I wanted to find, among 12 crystals of four elements, one with a formation energy of -1.3525 eV/atom give or take 0.0700 eV/atom. Each candidate was calculated in turn with LDA in SIESTA. Here is the volume per atom for each candidate, taken from earlier calculations:

```json
[
  {"candidate": "Li2Nb3TeS6 (Amm2)", "volume per atom (Å³)": 18.9},
  {"candidate": "ZrTaTeS3 (P3m1)", "volume per atom (Å³)": 20.5},
  {"candidate": "Cd6Te4SeS (Cm)", "volume per atom (Å³)": 30.8},
  {"candidate": "ZnGa4CdO8 (F-43m)", "volume per atom (Å³)": 10.7},
  {"candidate": "Al2GaInS6 (P-3m1)", "volume per atom (Å³)": 19.5},
  {"candidate": "MgScSe2I (I-4m2)", "volume per atom (Å³)": 28.0},
  {"candidate": "TiMoTe2Se2 (P-6m2)", "volume per atom (Å³)": 22.4},
  {"candidate": "Ta2W2CN3 (Cm)", "volume per atom (Å³)": 12.2},
  {"candidate": "ZrV5CN5 (P3m1)", "volume per atom (Å³)": 8.9},
  {"candidate": "WMo2SnTe8 (P3m1)", "volume per atom (Å³)": 25.4},
  {"candidate": "Mg2CdWO6 (Imm2)", "volume per atom (Å³)": 14.5},
  {"candidate": "Ti2Al9NiPt3 (R3)", "volume per atom (Å³)": 16.1}
]
```

In earlier results for crystals of four elements, the ones with a larger volume per atom mostly had a higher formation energy, which is what I used here.

1. The first candidate is ZrTaTeS3, and its formation energy comes out as -1.2771 eV/atom.
2. This is too high, so a crystal with a smaller volume per atom is next: Al2GaInS6, with 19.5 Å³. It gives -0.8977 eV/atom.
3. That result for Al2GaInS6 goes against the trend, so the volume per atom alone doesn't decide it. I continued from this point. Since the value is too high, the next choice is Mg2CdWO6, whose volume per atom is smaller at 14.5 Å³. The result is -2.3090 eV/atom.
4. A straight line through the last two results puts the target at a volume per atom of about 17.9 Å³. Of the candidates left, Li2Nb3TeS6 comes nearest with 18.9 Å³, and it gives -1.3576 eV/atom.

So this crystal is the answer, after four runs.